I search for the biaxial strain in the (100) plane that brings the density of Al2Ru (Fddd) to 6.293 g/cm³ ± 0.009 g/cm³, calculating with r2SCAN in the unnamed plane-wave code. I can run calculations only at the following settings: -1, -0.5, 0, +0.5 and +1 %.

The first run, at +0.5 %, gives 6.197 g/cm³.

The value so far is too low. Since stretching a crystal usually lowers its density, I moved to 0 %, which gives 6.244 g/cm³.

A straight line through the last two runs reaches the target at about -0.52 %. The nearest available setting is -0.5 %, which gives 6.291 g/cm³.

It matches the target of 6.293 g/cm³ within the tolerance. Search complete.